Finding the share of Hg replaced by Cd that gives HgS (zinc blende) a chosen density

Calculations with PBEsol in VASP seek the share of Hg replaced by Cd at which the density of HgS (zinc blende) equals 7.559 g/cm³, within 0.100 g/cm³. Runs can be made at 0, 25, 50, 75 and 100 % only.

At 50 %, the first result is 6.224 g/cm³.

The value is below the target. The direction is not yet known, so a second run follows at 0 %. The result is 7.567 g/cm³.

The value is within the tolerance of the target, so the search stopped.

An interpolation between the runs places exactly 7.559 g/cm³ at about 0.3 %.